The aim is to find the biaxial strain in the (001) plane at which Al4SbAs2P (Pmm2) has a density of 3.53 g/cm³, to within 0.01 g/cm³. Each trial setting is calculated with PBEsol using VASP. Runs are available at 0, +1, +2 and +3 % and at no other settings.

A first calculation at 0 % returns 3.60 g/cm³. The value obtained so far is too high. Since stretching a crystal usually lowers its density, the next run uses +2 %, which gives 3.53 g/cm³. That is within the tolerance, and the search stops here, after two runs in total.